I am looking for a crystal among 10 crystals of four elements whose effective hole mass is 1.3 mₑ, give or take 0.1 mₑ. Each candidate is calculated separately with WC in GPAW. Structural relaxation was done separately, with PBEsol, before the calculations reported here.

From earlier calculations I already have the band gap of every candidate. They are listed here.

<table>
<tr><th>candidate</th><th>structure</th><th>band gap (eV)</th></tr>
<tr><td>Cd4Te2SeS</td><td>Pmm2</td><td>0.38</td></tr>
<tr><td>NaZnHBr2</td><td>Pmmm</td><td>1.51</td></tr>
<tr><td>Si4GeSnN8</td><td>Pm</td><td>2.75</td></tr>
<tr><td>Zn4Te2SeS</td><td>Cm</td><td>0.82</td></tr>
<tr><td>Mg5HgTeSe5</td><td>P3m1</td><td>0.58</td></tr>
<tr><td>ZrGeSn2O8</td><td>Pm</td><td>1.40</td></tr>
<tr><td>NaCdHBr2</td><td>Pmmm</td><td>1.45</td></tr>
<tr><td>Mg2ZnHg2Te5</td><td>Cm</td><td>0.64</td></tr>
<tr><td>Al2GaIn2P5</td><td>Cm</td><td>1.40</td></tr>
<tr><td>VPb2AsO6</td><td>Amm2</td><td>1.14</td></tr>
</table>

For crystals of four elements, earlier results link a larger band gap to a larger effective hole mass in most cases. That guided which candidate I took.

The first calculation, for Mg2ZnHg2Te5, gives an effective hole mass of 0.2 mₑ. That is too low, so the next candidate should have a larger band gap. I chose NaZnHBr2, whose band gap is 1.51 eV. It gives 0.8 mₑ. Since the result is below the target, I picked a crystal with a larger band gap: Si4GeSnN8, at 2.75 eV. It gives 1.4 mₑ. This crystal meets the criterion, so I stopped after three runs.